**Search among crystals that contain vanadium for a target minimum direct gap**

This report covers a search among 11 crystals that contain vanadium for a minimum direct gap of 2.44 eV within 0.09 eV. Each candidate is calculated separately with r2SCAN+rVV10 in the unnamed code. The candidates and their formation energies, as obtained in earlier calculations, are listed here.

| candidate | structure | formation energy (eV/atom) |
|---|---|---|
| VGa3O7 | R3m | -2.2403 |
| V2O5 | Pmmn | -2.4946 |
| Ta3VO10 | Amm2 | -2.8208 |
| VSbC2 | R3m | 0.6697 |
| LuVO4 | I4_1/amd | -3.2948 |
| Sc2TaVO8 | I-4 | -3.3299 |
| YVO4 | I4_1/a | -3.3379 |
| V3Ga3N8 | P-6 | -0.6652 |
| NbVO5 | Cm | -2.6783 |
| TaVO5 | P2_1/m | -2.7755 |
| BiVO4 | P4/nbm | -2.1191 |

Among crystals that contain vanadium, a higher formation energy has mostly gone with a smaller minimum direct gap in earlier results, and the search uses this to choose the next candidate.

1. The search begins with V3Ga3N8, for which the result is 0.77 eV.
2. This is too low, so a crystal with a lower formation energy is next: Ta3VO10, with -2.8208 eV/atom. It gives 2.47 eV.

The search ends with Ta3VO10, which gives 2.47 eV. Two runs were needed.